Biaxial strain in the (110) plane needed to reach a target strain normal to the plane in Sn (I4/mmm)

For Sn (I4/mmm), the question is which biaxial strain in the (110) plane gives a strain normal to the plane of 1.25 %, within 0.30 %. Calculations with LDA, run in VASP, are used to answer it. The runs were limited to -2.4, -1.2, +1.2 and +2.4 %, and any answer has to be chosen from among these settings.

Run one is made at −2.4 %. It gives 3.68 %. Because a crystal that is stretched in a plane usually gets thinner across it, a result that is too high tells us which side to search on. The next run uses +1.2 % and gives −1.50 %. Drawing a straight line through the last two points gives about −0.7 % for the target. The nearest setting we can use is −1.2 %. It gives 1.32 %. This is close enough to 1.25 % to stop, after three runs in total.